Search over biaxial strain in the (0001) plane for a chosen mean nearest-neighbour distance of MgZn2CdS4 (P3m1)

The aim was to find the biaxial strain in the (0001) plane at which the mean nearest-neighbour distance of MgZn2CdS4 (P3m1) reached 2.373 Å, within 0.002 Å. Calculations with r2SCAN in the unnamed plane-wave code were used. Runs were possible only at -2, -1, 0, +1 and +2 %.

A first calculation at 0 % returned 2.376 Å.

The value so far was too high. Since stretching a crystal usually moves its atoms apart, the next run used -2 %, which gave 2.360 Å.

The target lay between the results at -2 % and 0 %, so the next run was at -1 %, between them. It gave 2.368 Å.

Between -1 % and 0 %, adjacent among the available settings, the result passed through 2.373 Å. Neither run was within the tolerance, however. The best was 0 % (2.376 Å). Linear interpolation placed the target at roughly -0.4 %.

All runs described above are listed below in the order in which they were made.

<table>
<tr><th>strain (%)</th><th>mean nearest-neighbour distance (Å)</th></tr>
<tr><td>0</td><td>2.376</td></tr>
<tr><td>-2</td><td>2.360</td></tr>
<tr><td>-1</td><td>2.368</td></tr>
</table>